Target for this series: a minimum direct gap of 3.87 eV for MgO (rock salt), within 0.04 eV, by adjusting the biaxial strain in the (111) plane. Calculations are done with RPBE in SIESTA 5.4.2. It should be recorded that runs were possible at -2.4, -1.2, 0, +1.2 and +2.4 % and at no other settings.

The initial run at 0 % returned 4.12 eV. As the value is too high and the direction is not yet known, a second point was calculated at -2.4 %. The result was 4.41 eV. A straight line through the last two runs reaches the target at about +2.1 %. The nearest available setting, +2.4 %, gave 3.62 eV. According to a linear estimate based on the last two runs, the target lies at about +0.9 %. The nearest possible setting is +1.2 %, and it gave 3.87 eV. This meets the target of 3.87 eV: at +1.2 %, the result is 3.87 eV. The search took four runs.

The table below records each of these runs in the sequence in which it was performed.

\begin{tabular}{lr}
\hline
strain (\%) & minimum direct gap (eV) \\
\hline
0 & 4.12 \\
-2.4 & 4.41 \\
2.4 & 3.62 \\
1.2 & 3.87 \\
\hline
\end{tabular}